### NaGaSi2O6 (C2/c): choosing the strain along [100] under uniaxial stress to reach a given band gap

This section determines the strain along [100] under uniaxial stress at which NaGaSi2O6 (C2/c) has a band gap of 7.06 eV, to within 0.01 eV, using GLLB-SC calculations in GPAW. I took the structures from an earlier relaxation with PBE. I could run the calculations only at the following settings: 0, +0.75, +1.5 and +2.25 %.

The starting point was +1.5 %, where the value came out as 7.04 eV. The value was too low. Since one run alone does not indicate the direction, a second run followed at 0 %, giving 7.14 eV.

The results at 0 % and +1.5 % enclose the target. A run at +0.75 %, between them, gave 7.09 eV. The search ended without a match. The target of 7.06 eV falls between the results for the neighbouring settings +0.75 % and +1.5 %, but both lie outside the tolerance. I report +1.5 % as the closest, at 7.04 eV, and linear interpolation places the target near +1.20 %.